The task is to find the strain along [010] under uniaxial stress at which Ta2O5 (Cmmm) has a band gap of 3.973 eV, within 0.007 eV. I use HSE06@PBE calculations in GPAW for it. The geometries are those relaxed with PBE, a separate step with another method. Keep in mind that the setup allows -2, -1, 0, +1 and +2 % and nothing else.

My first run is at 0 %. It gives 3.940 eV. That is too low, and one run does not tell me which way to go, so I make a second run at +1 %. It gives 3.977 eV. This lies within the tolerance, so I stop the search.